**Films that contain zinc screened for a target ionisation energy**

Which of 12 films that contain zinc has an ionisation energy of 5.779 eV, within 0.050 eV? The ionisation energy is calculated for one candidate at a time, with PBE in CP2K. The table below lists the band gap of every candidate, taken from earlier calculations.

| candidate | crystal structure | film | band gap (eV) |
|---|---|---|---|
| Mg5Zn2O7(110) | – | 10 Å, Zn at the surface | 1.16 |
| ZnHg2Te3(010) | Imm2 | 13.7 Å | 0.70 |
| CdZnS2(11-20) | R3m | 6.0 Å | 2.01 |
| LaZnSbO(100) | P4/nmm | 4.2 Å | 0.56 |
| ZnCd3HgTe5(11-20) | R3m | 9.2 Å | 1.25 |
| MgZn2CdO4(11-20) | P3m1 | 6.7 Å | 1.26 |
| ZnSnO3(001) | C2/m | 12.0 Å | 1.43 |
| Sr2ZnWO6(010) | P2_1/c | 8.4 Å | 2.42 |
| InGaZnO4(11-20) | R3m | 8.4 Å | 1.30 |
| MgZnO2(100) | Pmn2_1 | 8.3 Å | 2.06 |
| ZnCdTe2(11-20) | R3m | 4.5 Å | 2.16 |
| ZnHgS2(11-20) | P3m1 | 5.9 Å | 1.83 |

Since earlier results for films that contain zinc show that a larger band gap mostly comes with a higher ionisation energy, the candidates are chosen with this in mind.

We begin with Mg5Zn2O7(110), which gives 5.646 eV. Too low. We move to a larger band gap and take MgZn2CdO4(11-20), whose band gap is 1.26 eV. The result is 5.757 eV. This crystal is therefore the one that was sought, and the search ends here.